Finding the biaxial strain in the (100) plane that gives Si2SnO6 (C2) a target density

We want to find the biaxial strain in the (100) plane that brings the density of Si2SnO6 (C2) to 3.643 g/cm³, give or take 0.010 g/cm³, using PBEsol in VASP. Runs can be done at -2.4, -1.2, 0, +1.2 and +2.4 %, but not at any setting in between or beyond.

A first calculation at 0 % yields 3.532 g/cm³.

Physics helps here: stretching a crystal usually lowers its density. As the current value is too low, we move to −2.4 %. The result is 3.637 g/cm³. This result is close enough, so no further runs are needed.